This section determines the pressure that gives MgAlGaO4 (R3m) a mean nearest-neighbour distance of 1.9183 Å, within 0.0010 Å, from PBEsol calculations in VASP. The available settings are limited to 0, 3, 6 and 9 GPa.

The search begins at 0 GPa, which gives 1.9282 Å. We know that pressure usually brings the atoms closer together. As the present value is too high, the search continues with 6 GPa and obtains 1.9076 Å. The last two runs define a straight line that meets the target at about 2.9 GPa. We therefore calculate at 3 GPa, the nearest option, which gives 1.9176 Å. This value is within the tolerance, which ends the search.